## Finding the biaxial strain in the (10-10) plane that gives YScAl2O6 (P-3m1) the wanted band gap

At which biaxial strain in the (10-10) plane does the band gap of YScAl2O6 (P-3m1) reach 3.82 eV, within 0.01 eV? We answer this with PBE calculations in GPAW. We pick the answer from -0.5, 0, +0.5 and +1 %, because those are the only settings we can run.

Starting at 0 %, we obtain 3.85 eV.

This is too high, and one run does not show which way to go, so we try −0.5 % next. It gives 3.88 eV.

The linear estimate from the last two runs points to about +0.50 %, so we run the nearest setting, +0.5 %, and get 3.82 eV.

The result falls within the tolerance, and we stop after three runs.